# Reaching a target band gap for MgCd2Te2Se (P3m1) by varying the strain along [1-100] under uniaxial stress

To find the strain along [1-100] under uniaxial stress for which the band gap of MgCd2Te2Se (P3m1) equals 0.721 eV within 0.005 eV, we run a series of PBEsol calculations in Quantum ESPRESSO 7.5. The choice is restricted to the settings -2.4, -1.6, -0.8 and 0 %, since runs are possible at these values only.

We start at −0.8 %, which gives 0.792 eV. The result lies above the target. To learn which way to go, we add a run at −1.6 %, which gives 0.757 eV.

From a linear estimate based on the last two runs, the target lies at about −2.42 %. Running at −2.4 %, the nearest available setting, yields 0.721 eV. The result falls within the tolerance, which completes the search in three runs.